The aim here is a volume per atom of 12.88 Å³ for Sr2ZrTiO6 (I4/m), accurate to 0.02 Å³, and the setting to vary is the pressure. All runs use rigid-ion Morse in LAMMPS 22 Jul 2025. The calculations are limited to a fixed set of settings, namely 0, 1.5, 3 and 6 GPa, and no values in between are available.

The first calculation is done at 0 GPa. It gives 13.10 Å³. The value so far is too high. Since pressure lowers the volume per atom, the next setting should lie on the side this indicates, and so we take 1.5 GPa, which gives 12.98 Å³. From a linear estimate based on the last two runs, the target should lie near 2.8 GPa. The run at 3 GPa, as close as the settings allow, gives 12.87 Å³. The result is close enough to the target of 12.88 Å³, and no further runs are needed.